# Crystals of space group Pmm2: selection by density

The search covers 11 crystals of space group Pmm2 and seeks a density of 10.7 g/cm³, within 0.3 g/cm³. Each step is one vdW-DF-cx calculation in SIESTA. Already known for every candidate is its mean atomic mass:

```
candidate   mean atomic mass (u)
CuPd2Sn                     98.8
CdHgSeS                    106.0
HfVW2S8                     71.1
ZrSnPb2O6                   72.0
ZrSn2Pb3O9                  72.9
NbPtIrMo5                  120.0
Ta3Zn                      152.1
HfTi2MoSi4                  60.3
Cu3Ag3Sn2                   94.0
SrPbPI                     113.2
ZrHfTiSiO8                  39.5
```

For crystals of space group Pmm2, a higher mean atomic mass has mostly gone with a higher density in earlier results, and the choice follows this.

1. For NbPtIrMo5, the first candidate, the density is 12.8 g/cm³.
2. The value exceeds the target, so the choice moves to a lower mean atomic mass. CuPd2Sn (98.8 u) gives 10.6 g/cm³.

This crystal meets the target 10.7 g/cm³, and the search ends.